The task is to find the biaxial strain in the (100) plane at which the maximum zone-centre phonon frequency without LO shift of B3As2P (Imm2) reaches 760.6 cm⁻¹, within 3.0 cm⁻¹. This is determined by calculations with r2SCAN in VASP. Runs are limited to 0, +0.8, +1.6 and +2.4 %.

The first run, at 0 %, gives 780.0 cm⁻¹.

Run 1 was made at an extreme setting. Its result exceeds the target, which leaves the settings on one side as the only candidates. +0.8 % follows and yields 762.1 cm⁻¹. The result is within the tolerance, so no further runs are needed. Total: two runs.